The question is which of 14 crystals that contain sulfur has a density of 5.22 g/cm³, within 0.10 g/cm³. I calculated the density one candidate at a time with PBEsol in GPAW. The mean atomic mass is already known for every candidate, as listed below.

```
candidate      structure  mean atomic mass (u)
ZnHgSeS           P4/mmm                    94
MnCdS2             P-3m1                    58
Cs4NaTa2AgS8        F222                    80
ZnHgS2               R3m                    83
CdPbSeS           P4/mmm                   108
La2Se2S            P-6m2                    94
SrLi2GeS4          I-42m                    38
Cu6TeSeS4           P3m1                    60
ZnPb2S3             Immm                    96
Zn2HgS3       I2_12_12_1                    71
Cd4SeS3               Pm                    78
ZnCu2SnSe3S           Cm                    73
BaSrZr2S6          P-6m2                    60
CaZnHgS3            P3m1                    67
```

Earlier results for crystals that contain sulfur suggest that the density is mostly higher when the mean atomic mass is higher. That guided my choice.

First I calculated ZnHgSeS and got 7.99 g/cm³.

Since the value is too high, the next choice is Cu6TeSeS4, whose mean atomic mass is lower at 60 u. The result is 5.36 g/cm³.

Fitting a straight line to the last two results, the target should be at a mean atomic mass of roughly 58 u. The closest remaining candidate is MnCdS2 (58 u), which gives 5.25 g/cm³.

This crystal is the one I was searching for.